**Which of the crystals that contain indium has the wanted minimum direct gap**

Among 11 crystals that contain indium, we look for one with a minimum direct gap of 1.58 eV, to within 0.10 eV. Each candidate is calculated in turn with HSE06, using VASP. The geometry of each crystal comes from an earlier relaxation with PBE. For every candidate we already have the mean atomic mass, and the table gives it.

```
candidate     structure  mean atomic mass (u)
AlIn3O6              R3                  46.7
GaInP2            P-4m2                  61.6
ScAl2InN4          P2/m                  33.7
GaIn2As3          I-4m2                  87.4
Al2In2SbAs2P         Pm                  73.3
ScAlGaInO6           Cm                  35.2
AlGaIn2O6            Cm                  42.2
GaInCu2O4         P-3m1                  47.0
GaIn3SbAs3          R3m                  95.1
ScInN2             R-3m                  46.9
Al2InBN4             Pm                  29.5
```

We are guided by earlier results for crystals that contain indium, in which those with a higher mean atomic mass mostly show a smaller minimum direct gap.

We start with AlGaIn2O6, which gives 3.35 eV.

That is too high, so we turn to a crystal with a higher mean atomic mass: Al2In2SbAs2P, whose mean atomic mass is 73.3 u. It gives 1.03 eV.

From a linear estimate based on the last two results, the target lies at a mean atomic mass of about 65.9 u. The nearest remaining candidate, GaInP2 with 61.6 u, gives 1.61 eV.

That matches the target of 1.58 eV, so this crystal is the one sought.